**Target elastic constant C12 within crystals of space group P3m1**

This search covers 12 crystals of space group P3m1. It seeks an elastic constant C12 of 88 GPa (tolerance 2 GPa) and calculates it with PET-OMat-S+D3(BJ) in UPET 0.3.1 for one candidate at a time. The table lists the volume per atom of every candidate, taken from earlier calculations.

\begin{tabular}{lr}
\hline
candidate & volume per atom (Å³) \\
\hline
CdHgTeS & 30.0 \\
Al5Ga3Te2Se3S3 & 24.6 \\
LuY2Ni3Sb3 & 20.2 \\
HfSiC2 & 13.0 \\
Zn3Cd3Te5S & 29.8 \\
Mg3TeSeS & 26.7 \\
MgZnCd2Te4 & 32.6 \\
CdHgS2 & 25.6 \\
Si3SnC4 & 11.6 \\
Ga5InP6 & 21.1 \\
ZrVSnS6 & 20.4 \\
Si6GeSn5 & 26.2 \\
\hline
\end{tabular}

Among crystals of space group P3m1, a larger volume per atom has mostly gone with a lower elastic constant C12 in earlier results, and the choice follows this.

For Ga5InP6, the first candidate, the result is 54 GPa. Too low. Next comes Si3SnC4, with a smaller volume per atom of 11.6 Å³, giving 88 GPa. That matches the target of 88 GPa, so this is the crystal sought. The search ends after two runs.